Calculations with r2SCAN in GPAW 26.7.0 are used to find the share of Ta replaced by Nb at which TaN (WC type) has a density of 8.2 g/cm³, within 0.3 g/cm³. Runs are restricted to 0, 33.3, 66.7 and 100 %.

The initial calculation is performed at 33.3 % and yields 12.7 g/cm³. A second run at 66.7 % is needed, because the first value is too high and one run gives no direction. It yields 10.5 g/cm³.

As the last step fell short, the search continues in the same direction at 100 %, where 8.2 g/cm³ is found. This is within the tolerance, and the search ends after three runs.